# Finding the biaxial strain in the (100) plane that gives Ge2SiN4 (I-42d) the band gap we want

Our goal here is a band gap of 2.74 eV for Ge2SiN4 (I-42d), within 0.01 eV. We vary the biaxial strain in the (100) plane and calculate each setting with LDA in VASP. The geometry comes from another method: we relax each crystal structure with r2SCAN before computing anything else. The settings we can actually compute are -2.25, -1.5, -0.75 and 0 %, and that is the full list.

Our first try is at 0 %, and it comes out at 2.69 eV. Starting at an end of the range, we get a value that is too low. That leaves one direction to search in. -1.5 % comes next and gives 2.77 eV.

If we draw a straight line through the last two points, it reaches the target near -0.94 %. We run the closest available setting, -0.75 %, and get 2.74 eV. That falls inside the tolerance around the target, and we are done after three runs.